The task is to find, among 11 crystals that contain aluminium, one with a density of 5.14 g/cm³, give or take 0.20 g/cm³. Each candidate is calculated in turn with PBEsol in the unnamed code. The following table lists the known mean atomic mass of each candidate:

```
candidate          mean atomic mass (u)
AlCu2Ru (Heusler)                    64
AlAsPN (Pmm2)                        37
Al5CoRu4 (P4/mmm)                    60
Al3PtRu2 (P4/mmm)                    80
V6Al5Ga (C2/m)                       43
BaAl2Ga2 (Fmmm)                      66
AlGa2In2P5 (R3m)                     55
YSc2AlO6 (P-6m2)                     30
Al3Ni5 (Cmmm)                        47
Al3NiCuIr (P4mm)                     66
AlAuS2 (P6_3/mmc)                    72
```

Earlier results for crystals that contain aluminium show a pattern. Those with a higher mean atomic mass mostly have a higher density. That helps steer the search. Starting with AlAsPN, we get 3.97 g/cm³. That is too low, so the next candidate should have a higher mean atomic mass. The choice is Al3Ni5, whose mean atomic mass is 47 u. It gives 6.86 g/cm³. Drawing a straight line through the last two results suggests a mean atomic mass of about 41 u. Next is V6Al5Ga, which comes nearest with 43 u. It returns 5.13 g/cm³. The result falls within the tolerance. This is the crystal the search set out to find.